Using LDA in CP2K, I searched for the biaxial strain in the (0001) plane that brings the volume per atom of AlInAsP (R3m) to 23.422 Å³, within 0.030 Å³. Runs can be done at -1.5, -1, -0.5 and 0 % and at no other setting.

My first run was at 0 %. It gave 23.574 Å³. The current value is too high. Stretching a crystal usually gives it more volume, so I chose −0.5 % as the next setting. It gave 23.406 Å³. Since this lies within the tolerance, no further runs were needed. The search took two runs in total.